Searching among crystals of four elements for a target formation energy

Among 17 crystals of four elements, we look for a formation energy of -2.2950 eV/atom, within 0.1000 eV/atom, by computing one candidate at a time with PBEsol in VASP. For each candidate, the mean nearest-neighbour distance is known from earlier calculations, as the following table shows.

```
candidate           mean nearest-neighbour distance (Å)
HfTi2NbO8 (Cmm2)                                   1.98
LiCuAgS2 (C2/m)                                    2.42
AlGa2As2P (C2)                                     2.40
CuAuBiSb (P3m1)                                    2.69
Mn2CdSiO6 (P-3m1)                                  1.88
AlB2BiO6 (C2)                                      1.48
Al3Ga3PN5 (P3m1)                                   1.95
Li2PbAsP (P4mm)                                    2.60
Zn2AlAg2As (P4mm)                                  2.64
GaAg2BiS4 (I-42m)                                  2.39
Al2Ga2AsP3 (R3m)                                   2.37
InNiAg2Au (R3m)                                    2.71
TaWMo2C4 (P-6m2)                                   2.08
RbNaLi2O2 (Pmn2_1)                                 2.10
Ti4Nb4Si5Ge3 (Pm)                                  2.57
ZrHfSe2S2 (C2)                                     2.42
Mg2ZnCdS4 (P3m1)                                   2.41
```

For crystals of four elements, a larger mean nearest-neighbour distance mostly goes with a higher formation energy in earlier results. We use this trend to choose the next candidate. CuAuBiSb comes first, with a calculated formation energy of -0.0175 eV/atom. The value exceeds the target. We therefore choose Mn2CdSiO6, whose mean nearest-neighbour distance is smaller at 1.88 Å, and obtain -1.5290 eV/atom. This is too high, so we turn to a crystal with a smaller mean nearest-neighbour distance: AlB2BiO6, with a mean nearest-neighbour distance of 1.48 Å, gives -2.3538 eV/atom. The crystal thus meets the target of -2.2950 eV/atom, and no further candidate is needed.